Among 8 crystals that contain aluminium, we seek one whose Young's modulus is 62.65 GPa, to within 6.00 GPa. Runs in SevenNet with SevenNet-l3i5 give the Young's modulus candidate by candidate. Earlier calculations supply the formation energies listed here for all candidates.

| candidate | structure | formation energy (eV/atom) |
|---|---|---|
| Y6AlGaN8 | C2/m | -1.34 |
| AlN | zinc blende | -1.44 |
| Al8AsP7 | P3m1 | -0.62 |
| AlGa6Sb7 | R3 | -0.14 |
| TiAlCuPt | P4mm | -0.60 |
| Al3GaTeSeS2 | P1 | -0.59 |
| MnAl5Co2NiPt | Pm | -0.67 |
| Ti4Cr2AlSn | R-3m | -0.21 |

Earlier results on crystals that contain aluminium guide the selection. Where the formation energy is higher, the Young's modulus is mostly lower. We start with AlN. Its Young's modulus comes out as 285.23 GPa. Since the value is too high, we choose AlGa6Sb7, whose formation energy is higher at -0.14 eV/atom. Its result is 42.48 GPa. A linear estimate points to a formation energy of roughly -0.25 eV/atom. The closest remaining candidate is Ti4Cr2AlSn, with -0.21 eV/atom. It yields 65.85 GPa. The result matches the target of 62.65 GPa within the tolerance. This is the crystal the search looks for.